Picking a crystal by its minimum direct gap from crystals of space group P3m1 that contain germanium

Task: among 8 crystals of space group P3m1 that contain germanium, find one with a minimum direct gap of 0.7 eV ± 0.1 eV. Each candidate is calculated separately with r2SCAN in GPAW. The candidates and their volumes per atom, as obtained in earlier calculations:

```
candidate,volume per atom (Å³)
SiGe2C3,11.714
Ge3TeSeS,23.926
Si5Ge11,21.941
GeC5,7.723
Mg4SiGeO8,10.769
SrAlGeH,19.503
Si3Ge5,21.769
Ti3SiGe4,24.351
```

The volume per atom serves as a guide here, since earlier results for crystals of space group P3m1 that contain germanium show that a larger volume per atom mostly comes with a smaller minimum direct gap.

GeC5 comes first and gives 2.8 eV. Above the target. Next is SrAlGeH, whose volume per atom is larger at 19.503 Å³, with a result of 1.6 eV. Since that is too high, Ge3TeSeS, with a larger volume per atom of 23.926 Å³, is next. Result: 0.8 eV. This is the crystal that was looked for. Total: three runs.